At which biaxial strain in the (001) plane does the strain normal to the plane of Ta (bcc) come to -1.9 %, within 0.2 %? Calculations with PBE in VASP 6.6.1 answer the question. A run is possible at -2, -1, +1 and +2 %, and at no setting in between or beyond.

The first run, at +2 %, gives -2.3 %. The current value is too low, and a crystal that is stretched in a plane usually gets thinner across it. The search therefore continues with +1 %, where it finds -1.2 %. Between +1 % and +2 % the result passes the target of -1.9 %, but both values stay outside the tolerance and no further setting is available. The best result is -2.3 %, at +2 %. A straight line through the two results reaches the target at about +1.6 %.